A search among crystals that contain scandium for a target formation energy

Calculations with PBE in VASP are used to find, among 14 crystals that contain scandium, a crystal with a formation energy of −1.3878 eV/atom, within 0.1000 eV/atom. The candidates are treated one at a time.

Previous calculations have established the mean nearest-neighbour distance of each candidate. The table below presents these values.

| candidate | structure | mean nearest-neighbour distance (Å) |
|---|---|---|
| ScInBi2O6 | R3 | 2.1530 |
| ScNbN2O | Cmmm | 1.9572 |
| Sc2Al3BiO9 | Cmmm | 1.9364 |
| YScSi2O7 | C2/m | 1.7401 |
| LuYSc2O6 | P-6m2 | 2.1097 |
| Sc3AlGaN5 | R3m | 2.1779 |
| Li2Sc2SiGe3O12 | P1 | 1.7850 |
| LuScSi2O7 | C2 | 1.7352 |
| ScAl2N3 | Cm | 1.9324 |
| ScGaN2 | R3m | 2.0109 |
| La3ScSi4Ge4 | C222 | 2.6518 |
| Sc2CuAg | Heusler | 2.9077 |
| Sc2Ga3BN6 | Cm | 1.8606 |
| ScSnSe2I | I-4m2 | 2.7814 |

The choice of candidates draws on earlier results for crystals that contain scandium, which indicate that a larger mean nearest-neighbour distance mostly goes together with a higher formation energy. The calculation for LuYSc2O6, taken first, gives −3.5699 eV/atom. The result is below the target, which points to a crystal with a larger mean nearest-neighbour distance. For Sc2CuAg, with a mean nearest-neighbour distance of 2.9077 Å, the value obtained is −0.2547 eV/atom. Drawing a straight line through the two most recent results, the target corresponds to a mean nearest-neighbour distance of roughly 2.6350 Å. Among the candidates left, La3ScSi4Ge4, with 2.6518 Å, lies closest, and its calculation gives −0.5610 eV/atom. This value is too high, so a crystal with a smaller mean nearest-neighbour distance is considered next: Sc3AlGaN5, whose mean nearest-neighbour distance is 2.1779 Å. It gives −1.3362 eV/atom. The result matches the target of −1.3878 eV/atom within the tolerance, so this crystal is identified as the one sought.